Candidates come from a set of 9 crystals that contain copper, and vdW-DF-C09 calculations in SIESTA 5.4.2 give the Fermi velocity of each in turn until one reaches 6.61 ×10⁵ m/s, within 0.40 ×10⁵ m/s. All calculations use structures relaxed beforehand with PBEsol. Below, each candidate appears with its known mean atomic mass.

| candidate | mean atomic mass (u) |
|---|---|
| Ti2CuRh (P4/mmm) | 65.5 |
| NiCu (CsCl type) | 61.1 |
| LiTlCuAu (F-43m) | 118.0 |
| NiCu2Ag (R3m) | 73.4 |
| CoCu (CsCl type) | 61.2 |
| TaAl2Cu (I-4m2) | 74.6 |
| Ti2CuRu (P4/mmm) | 65.1 |
| LiInCuAu (F-43m) | 95.6 |
| CoNiCu2 (P4mm) | 61.2 |

The choice follows a trend in earlier results for crystals that contain copper: where the mean atomic mass is higher, the Fermi velocity is mostly higher as well. The first candidate is NiCu, with a Fermi velocity of 2.07 ×10⁵ m/s. The result lies below the target. We move to a higher mean atomic mass and take TaAl2Cu (74.6 u), which yields 3.64 ×10⁵ m/s. A linear estimate from the last two results points to a mean atomic mass near 100.1 u. The closest remaining candidate is LiInCuAu, at 95.6 u, and it yields 12.53 ×10⁵ m/s. No untried candidate has mean atomic mass between 74.6 u and 95.6 u, which is where the results and the search rule place the wanted crystal. The search therefore ends here. The closest value comes from TaAl2Cu, with 3.64 ×10⁵ m/s.